At what strain along [010] under uniaxial stress does Si2N2O (Cmc2_1) reach a density of 2.71 g/cm³, to within 0.01 g/cm³? I run PET-OMat-S calculations in UPET to answer that. I can run the calculations at -2.4, -1.2, 0, +1.2 and +2.4 % and at no other settings.

The first run, at +2.4 %, gives 2.69 g/cm³. The value so far is too low. Since stretching a crystal usually lowers its density, I move to 0 %, which gives 2.74 g/cm³. A straight line through the last two runs reaches the target at about +1.4 %. The nearest setting available is +1.2 %, and it gives 2.71 g/cm³. That settles it: +1.2 % gives 2.71 g/cm³, within range of 2.71 g/cm³.